We want the pressure at which BaO2 (Pnma) has a minimum direct gap of 4.22 eV, to within 0.01 eV. The runs use r2SCAN in VASP 6.6.1. The available settings are 0, 1.5, 3 and 4.5 GPa. There are no runs at any other setting.

At 0 GPa, the result is 4.07 eV.

We started at one end of the settings and landed too low. So the search continues on the only side left, with 1.5 GPa, giving 4.12 eV.

Draw a straight line through the last two points: it hits the target near 4.5 GPa. We take 4.5 GPa, the closest setting, and get 4.22 eV.

That is close enough to 4.22 eV, within the tolerance, so the search ends after three runs.